Search among crystals of two elements for a given minimum direct gap

Target for this search: a minimum direct gap of 4.14 eV, within 0.20 eV, among 17 crystals of two elements. The candidates are calculated one by one with revPBE in ABINIT. The table below lists the volume per atom of the candidates, taken from previous calculations.

<table>
<tr><th>candidate</th><th>volume per atom (Å³)</th></tr>
<tr><td>MgS (rock salt)</td><td>18.3</td></tr>
<tr><td>GaP (zinc blende)</td><td>21.3</td></tr>
<tr><td>InP (zinc blende)</td><td>27.0</td></tr>
<tr><td>BaS (rock salt)</td><td>34.3</td></tr>
<tr><td>Y2O3 (P6/mmm)</td><td>19.0</td></tr>
<tr><td>ZrO2 (fluorite)</td><td>11.3</td></tr>
<tr><td>ZnSe (zinc blende)</td><td>24.3</td></tr>
<tr><td>HfO2 (fluorite)</td><td>11.1</td></tr>
<tr><td>TiO2 (Fd-3m)</td><td>24.9</td></tr>
<tr><td>ZrO2 (P4_2/nmc)</td><td>11.8</td></tr>
<tr><td>MgSe (rock salt)</td><td>21.4</td></tr>
<tr><td>SiSn (zinc blende)</td><td>28.5</td></tr>
<tr><td>SiO2 (I4_1/amd)</td><td>8.9</td></tr>
<tr><td>BP (zinc blende)</td><td>11.8</td></tr>
<tr><td>SnO2 (Fd-3m)</td><td>29.8</td></tr>
<tr><td>SrS (rock salt)</td><td>28.6</td></tr>
<tr><td>SiO2 (rutile)</td><td>8.1</td></tr>
</table>

Among crystals of two elements, a larger volume per atom has in earlier results mostly gone with a smaller minimum direct gap, and the selection is made accordingly.

The first calculation, for MgSe, yielded 2.38 eV. The value lies below the target. The next calculation was for ZrO2 (P4_2/nmc), which has a smaller volume per atom (11.8 Å³), and the result was 4.15 eV. The result matches the target of 4.14 eV, so this is the crystal that was looked for. The search took two runs.